This brief searches 9 crystals that contain tin for one whose Young's modulus is 186.02 GPa, to within 10.00 GPa. Each candidate is calculated in turn with HSE06, using the unnamed code. The table lists the mean nearest-neighbour distance of each candidate, taken from earlier calculations.

```
candidate	mean nearest-neighbour distance (Å)
PdSn2 (fluorite)	2.799
SiGe2Sn3N8 (Cm)	1.953
SnO2 (fluorite)	2.186
RhSn2 (fluorite)	2.736
BaSnO3 (cubic perovskite)	2.231
Ge3Sn3N8 (Imm2)	1.986
Si3Sn3N8 (Imm2)	1.893
Si2GeSn3N8 (Cm)	1.907
Ba2TiSnO6 (Fm-3m)	2.162
```

Among crystals that contain tin, a larger mean nearest-neighbour distance mostly goes with a lower Young's modulus, according to earlier results. The search uses this to choose the next candidate. Calculating Ba2TiSnO6 first gives a Young's modulus of 270.24 GPa. This is too high, so a crystal with a larger mean nearest-neighbour distance is tried next: SnO2, whose mean nearest-neighbour distance is 2.186 Å. It gives 181.99 GPa. This crystal is the one that was looked for, and the search ends here.